I looked for the biaxial strain in the (001) plane that gives AlGaIn2P4 (Cm) a volume per atom of 22.73 Å³, allowing 0.02 Å³ either way. The calculations use CHGNet 0.3.0 in the chgnet package. The available runs cover -3, -2, -1 and 0 % and nothing in between.

The first run, at 0 %, gives 23.07 Å³. At this point the value was too high, and it is known that stretching a crystal usually gives it more volume. Following that, I tried -2 %, which gave 22.89 Å³. By a linear estimate from the last two runs, the target lies near -3.8 %. I run the closest available setting, -3 %, and get 22.74 Å³. That is close enough, so no further runs were needed.